### Locating the pressure at which Cu3Ag3SnSb (Pmm2) attains a required lattice parameter a

At which pressure does the lattice parameter a of Cu3Ag3SnSb (Pmm2) come to 4.3942 Å within 0.0060 Å? This was determined from a series of PBEsol calculations performed with GPAW. Runs are available at 0, 4, 8 and 16 GPa and at no other settings.

We began at 16 GPa, which yields 4.3446 Å. Because pressure usually shortens the lattice parameters, a result that is too low points towards 4 GPa. The calculation at that setting gives 4.4272 Å. The last two values, joined by a straight line, point to about 8.8 GPa. Since 8 GPa is the closest available setting, it was used next and gives 4.3975 Å. With the target of 4.3942 Å now matched within the tolerance, the search ends after three runs.